For Cr2CdS4 (spinel), I need the biaxial strain in the (001) plane that brings the maximum zone-centre phonon frequency without LO shift to 371 cm⁻¹, within 1 cm⁻¹. The runs use PET-OMat-S in UPET 0.3.1. I have no settings other than 0, +0.75, +1.5 and +2.25 % to work with.

At +2.25 % the result is 360 cm⁻¹. Since the first run sat at an extreme setting and gave too low a value, only one direction is left to search. The next run used +0.75 %. It gave 367 cm⁻¹. A linear estimate gives about −0.11 %. I take 0 %, the nearest setting, and get 371 cm⁻¹. That is within the tolerance, so I stop here.